The aim is to locate the share of Hf replaced by Nb for which the lattice parameter a of Hf3Si2 (P4/mbm) comes to 6.9980 Å within 0.0004 Å, using HSE06 in the unnamed plane-wave code. Runs are only possible at 0, 2.78, 4.17 and 8.33 %, so the answer has to come from one of those settings.

The search begins at 0 %, which gives 7.0098 Å. The first run used the setting at the very end of the range, and its result was too high, so the search continued with the settings on the only side left, beginning with 2.78 %. It gave 6.9989 Å. Since the value moved the right way but fell short, 4.17 % comes next and gives 6.9980 Å. This is close enough to the target of 6.9980 Å, and the search ends after three runs.

All of the runs mentioned so far are collected below, in the order in which they were made.

| share replaced (%) | a (Å) |
|---|---|
| 0 | 7.0098 |
| 2.78 | 6.9989 |
| 4.17 | 6.9980 |